We looked among 12 films that contain silicon for one whose work function came to 3.6 eV, within 0.1 eV, calculating one candidate after another with r2SCAN in the unnamed code.

For each candidate, the mean nearest-neighbour distance was known from previous calculations. These values are collected in the following table.

| candidate | crystal structure | film | mean nearest-neighbour distance (Å) |
|---|---|---|---|
| LaPt2Si2(110) | P4/nmm | 4.3 Å | 2.5224 |
| NiRuSi2(100) | Pmn2_1 | 9.0 Å | 2.3012 |
| PtSi(100) | Pnma | 11.2 Å | 2.3862 |
| HfNi2Si2(100) | I4/mmm | 9.3 Å | 2.3374 |
| VSi2(11-20) | P6_222 | 9.8 Å | 2.4550 |
| HfTiSi4(110) | F222 | 4.3 Å | 2.4593 |
| LaAlSi2(11-20) | P-3m1 | 10.4 Å | 2.6068 |
| CoNiSi2(001) | P2_1 | 13.4 Å | 2.2937 |
| ZrHfCo4Si4(010) | C2/m | 5.5 Å | 2.3144 |
| FeSi(110) | CsCl type | 17.4 Å | 2.3261 |
| Co2NiSi6(100) | I4/mmm | 5.6 Å | 2.2810 |
| Si2C(001) | Fd-3m | 4.0 Å | 1.9730 |

Earlier results for films that contain silicon showed that those with a larger mean nearest-neighbour distance mostly had a smaller work function, and this guided the choice.

The calculation for Si2C(001), the first candidate, gave 4.2 eV.

The value was too high, pointing to a larger mean nearest-neighbour distance. The next candidate, Co2NiSi6(100) with 2.2810 Å, gave 5.0 eV.

The result for Co2NiSi6(100) moved away from the target, against the rule of thumb, so the mean nearest-neighbour distance was not all that counted. The search went on. Since the value was above the target, LaPt2Si2(110) was tried next, with a larger mean nearest-neighbour distance of 2.5224 Å. The result was 3.9 eV.

A linear estimate from the last two results pointed to a mean nearest-neighbour distance of roughly 2.5882 Å. The closest candidate left was LaAlSi2(11-20) (2.6068 Å), which gave 3.6 eV.

The match was close enough to 3.6 eV, and the search among the crystals ended with this one.